At which biaxial strain in its plane does GaTe (single layer) attain a film height of 4.94 Å, within 0.01 Å? The question was addressed by a series of MACE-MPA-0+D3(BJ) calculations in MACE. Only the settings 0, +0.75, +1.5 and +3 % can be used for the runs.

At 0 %, the first calculation yielded 4.99 Å.
The first run was made at the extreme end of the available settings, and its result was too high. Only settings on one side therefore remain, and +0.75 % was taken next. It gave 4.97 Å.
Joining the last two results by a straight line puts the target at roughly +1.87 %. At +1.5 %, the nearest available setting, the result was 4.94 Å.
This lies within the tolerance, and the search was completed.

The following table collects every run described in this section, ordered as they were made.

```
strain (%)	height (Å)
0	4.99
0.75	4.97
1.5	4.94
```